### Search over biaxial strain in the (001) plane for a set density in BaCdSb2 (I4/mmm)

For BaCdSb2 (I4/mmm), the question is which biaxial strain in the (001) plane gives a density of 6.539 g/cm³, to within 0.020 g/cm³. It is answered with r2SCAN calculations in VASP. Calculations are restricted to -4.5, -3, -1.5 and 0 %, with no values in between.

A first run at 0 % yields 6.301 g/cm³. -3 % is chosen next because the value is too low and stretching a crystal usually lowers its density. It gives 6.537 g/cm³. That is close enough to 6.539 g/cm³, and the search finishes here.